The search covers 10 crystals that contain selenium and looks for a band gap of 2.883 eV ± 0.080 eV. Each candidate gets its own r2SCAN calculation in the unnamed plane-wave code.

The mean nearest-neighbour distance of each candidate is known from earlier calculations and appears below.

```
candidate	structure	mean nearest-neighbour distance (Å)
GaAuSe2	I-42d	2.4785
Pb4Se5S3	Cm	2.7477
Pb8Te4SeS3	R-3m	3.0861
Mg3Zn2HgSe2S4	Cm	2.4277
Cd3SeS2	Cm	2.5617
ZnBeSe2	R3m	2.2895
In2TeSe	P4/mmm	3.0252
Y4Cu4SeS3O4	I4mm	2.3108
ZnAl4As4Se	R3m	2.4352
Ge2SeS	R-3m	2.7451
```

Among crystals that contain selenium, earlier results show that a larger mean nearest-neighbour distance mostly goes with a smaller band gap. This guides the choice.

The candidate Pb8Te4SeS3 goes first and gives 0.870 eV.

That is too low, so the next candidate has a smaller mean nearest-neighbour distance: Cd3SeS2, at 2.5617 Å. It gives 1.334 eV.

Since the value is too low, we choose Y4Cu4SeS3O4, whose mean nearest-neighbour distance is smaller at 2.3108 Å. Its result is 1.902 eV.

The value is too low. Next comes ZnBeSe2, with a smaller mean nearest-neighbour distance of 2.2895 Å, and it gives 2.895 eV.

This crystal meets the target of 2.883 eV. The search ends after four runs.